### Setting the density of Hf2Ta3Nb2C7 (I4mm) through the biaxial strain in the (001) plane

At which biaxial strain in the (001) plane does the density of Hf2Ta3Nb2C7 (I4mm) reach 12.48 g/cm³, within 0.04 g/cm³? PBEsol calculations in VASP 6.6.1 answer this. Calculations are available only at the following settings: -2, -1, 0, +1 and +2 %.

Starting at 0 %, the value comes out as 12.29 g/cm³. The value so far is too low. Since stretching a crystal usually lowers its density, the next run uses −1 %, which gives 12.50 g/cm³. The value falls inside the tolerance around the target, 12.48 g/cm³, and the search ends.